**Screening crystals that contain gadolinium for a wanted density**

Using UPET 0.3.1 with PET-OMat-S, candidates among 10 crystals that contain gadolinium are calculated one by one until one has a density of 8.3 g/cm³, within 0.3 g/cm³.

Already available for all candidates is the mean atomic mass:

| candidate | structure | mean atomic mass (u) |
|---|---|---|
| GdMg2Ni9 | R-3m | 61.17 |
| GdPt5 | P6/mmm | 188.78 |
| Li2GdIn | Heusler | 71.49 |
| GdYAl4 | F-43m | 59.01 |
| GdHgPb | P6_3/mmc | 188.35 |
| GdCo2GeSn | I4mm | 93.29 |
| Gd3SbC | Pm-3m | 121.10 |
| SmGd2AlN | P4/mmm | 101.17 |
| GdZn2AgPt2 | Imm2 | 131.01 |
| Gd2WSiO8 | I-4 | 54.53 |

Choice of candidate uses a trend from earlier results: among crystals that contain gadolinium, those with a higher mean atomic mass mostly have a higher density.

Beginning with GdHgPb gives 11.4 g/cm³. Since the value is too high, a crystal with a lower mean atomic mass is chosen next. This is Gd3SbC, with 121.10 u, and it gives 8.4 g/cm³. Close enough to 8.3 g/cm³, so this crystal is the answer. Stopped after two runs.